A search among crystals that contain aluminium for a given band gap

The question here is which of 13 crystals that contain aluminium has a band gap of 7.63 eV, within 0.08 eV. The band gap is calculated one candidate at a time with LDA in CP2K 2026.2. The following table lists the mean nearest-neighbour distance of each candidate, taken from earlier calculations.

```
candidate    structure  mean nearest-neighbour distance (Å)
Al3InAs4          Amm2                               2.4550
AlIn4Sb4P         P4mm                               2.8013
AlIn3P4           Amm2                               2.4376
AlAgSb2Se5        P3m1                               2.7033
Al5InPN5          P3m1                               1.9362
ZrAl2PbO6        I-42m                               1.9732
YAl2GaN4          P3m1                               1.9317
AlF3         ReO3 type                               1.7830
Al10CoMo           R-3                               2.6241
Al6SbAs5          P3m1                               2.4507
AlIn2N3           P3m1                               2.0044
Al3Ga2As2P3         Cm                               2.3649
Ti2Al3C4      P6_3/mmc                               2.0105
```

Among crystals that contain aluminium, a larger mean nearest-neighbour distance has mostly gone together with a smaller band gap in earlier results. The search uses this as a guide.

The search begins with Al3InAs4. Its calculated band gap is 1.20 eV. Since the value is too low, the next candidate is YAl2GaN4, with a smaller mean nearest-neighbour distance of 1.9317 Å. Its result is 1.99 eV. That is below the target, so we choose AlF3, whose mean nearest-neighbour distance of 1.7830 Å is smaller. It gives 7.58 eV. This crystal is the one sought, and the search ends with three runs in total.